Lattice parameter c of Si3CO8 (C2/m) as a function of pressure

The task is to determine the pressure at which the lattice parameter c of Si3CO8 (C2/m) reaches 4.19 Å, within 0.01 Å. This is addressed by calculations with PBE in Quantum ESPRESSO 7.5. Only the following settings can be evaluated: 0, 4, 8 and 12 GPa.

The starting point is 0 GPa. The result there is 4.29 Å. The value so far is too high. Since pressure usually shortens the lattice parameters, the next run uses 8 GPa, which gives 4.19 Å. This meets the tolerance, and the search is complete after two runs.